# Which of the crystals that contain mercury has the wanted density of states near the Fermi level

The target is a density of states near the Fermi level of 0.41 states/eV per atom, within 0.02 states/eV per atom. There are 8 crystals that contain mercury to choose from. Candidates are calculated one by one, using MS2 in GPAW 26.7.0. We start from known values. Earlier calculations give the volume per atom of all candidates, listed here.

```
candidate	structure	volume per atom (Å³)
Li3Hg	Fm-3m	17.0
AgHg	CsCl type	18.8
BaHg	CsCl type	35.7
LaHg	CsCl type	29.0
CaHg	CsCl type	26.5
HgSe	rock salt	23.1
LiHg	CsCl type	17.4
SrHg	CsCl type	31.2
```

For crystals that contain mercury, earlier results link two properties. When the volume per atom is larger, the density of states near the Fermi level is mostly higher. The search follows this trend. The first candidate is BaHg. Its density of states near the Fermi level comes out at 0.72 states/eV per atom. That is too high. So the next crystal should have a smaller volume per atom. The choice is LaHg, with a volume per atom of 29.0 Å³. It gives 1.40 states/eV per atom. This step went the wrong way. LaHg was chosen for its volume per atom, but the result moved away. The volume per atom alone does not decide. The search continues. A candidate with a smaller volume per atom was needed because the result was too high. Li3Hg, with 17.0 Å³, gave 0.40 states/eV per atom. The value lies within the tolerance. The crystal we wanted has been found.